**Determination of the pressure at which SiGe (Cm) attains a specified volume per atom**

Which pressure gives SiGe (Cm) a volume per atom of 20.901 Å³, to a tolerance of 0.020 Å³? Runs with PBEsol in VASP 6.6.1 settle the question. Only the settings 0, 0.5, 1 and 1.5 GPa may be used for the runs.

The initial run is made at 0.5 GPa and gives 21.156 Å³. The search has so far produced a value that is too high. Because pressure lowers the volume per atom, it proceeds to 1 GPa, where the result is 21.031 Å³.

Linear estimation from the last two runs suggests 1.52 GPa. Taking the nearest available setting, 1.5 GPa, one obtains 20.911 Å³. This falls within the tolerance of the target, so the search ends.